How the lattice parameter a of MoO3 (Cmcm) responds to pressure

We seek the pressure for which the lattice parameter a of MoO3 (Cmcm) equals 3.763 Å within 0.001 Å. The calculations are done with rev-vdW-DF2 using Quantum ESPRESSO 7.5. Calculations could be carried out at 0, 1, 2 and 4 GPa and at no other settings.

At 0 GPa, the calculation yields 3.767 Å. The value obtained so far is too high. Since pressure usually shortens the lattice parameters, the search moves to 2 GPa. This run gives 3.758 Å. A linear estimate from the last two points puts the target near 0.9 GPa. We run at 1 GPa, the closest setting available. The result is 3.763 Å. The tolerance is met, and the search stops after three runs.